We look for the share of In replaced by Al that brings the mean nearest-neighbour distance of In4SbAsP2 (Pm) to 2.4514 Å (tolerance 0.0090 Å), calculating with PET-OMat-S+D3(BJ) in UPET 0.3.1. The available settings are 0, 25, 50, 75 and 100 %, and no others.

The search begins at 100 %, with a result of 2.4120 Å. We started at the end of the range, and the result came out too low. That leaves settings on one side only. Next is 50 %, which gives 2.4756 Å. A straight line through the last two runs reaches the target at about 69 %. The nearest available setting is 75 %, which gives 2.4297 Å. No available setting hits 2.4514 Å. It lies between the results of the neighbouring settings 50 % and 75 %, and both miss the tolerance. Closest is 75 % at 2.4297 Å. By linear interpolation, the target would be reached at about 63 %.